Adjustment of the density of Ga2B3N5 (Cm) by variation of biaxial strain in the (010) plane

The aim is to find the biaxial strain in the (010) plane at which the density of Ga2B3N5 (Cm) reaches 5.23 g/cm³, within 0.01 g/cm³. This is determined by calculations with HSE06 in VASP 6.6.1. The runs are restricted to the settings -1.5, -0.75, 0, +0.75 and +1.5 %.

An initial calculation at 0 % resulted in 5.17 g/cm³. As the result is too low and stretching a crystal usually lowers its density, the search was moved accordingly. With -1.5 %, 5.30 g/cm³ was obtained. Joining the last two results by a straight line puts the target at roughly -0.69 %. At -0.75 %, the nearest available setting, the result was 5.23 g/cm³. The required value of 5.23 g/cm³ is reproduced within the tolerance. No further settings were tried.